I looked for the biaxial strain in the (100) plane that gives SiGeSnN4 (Pm) a density of 4.811 g/cm³, allowing 0.010 g/cm³ either way. The calculations use PET-OMAD-S in UPET. The available runs cover 0, +1.5, +3 and +4.5 % and nothing in between.

At 0 % the result is 5.024 g/cm³.
With the value too high, I used what is known from physics: stretching a crystal usually lowers its density. That pointed me to +3 %, and the run gave 4.874 g/cm³.
Drawing a straight line through the last two results puts the target at about +4.3 %. At +4.5 %, the nearest setting I can use, the result is 4.809 g/cm³.
That is close enough, so no further runs were needed.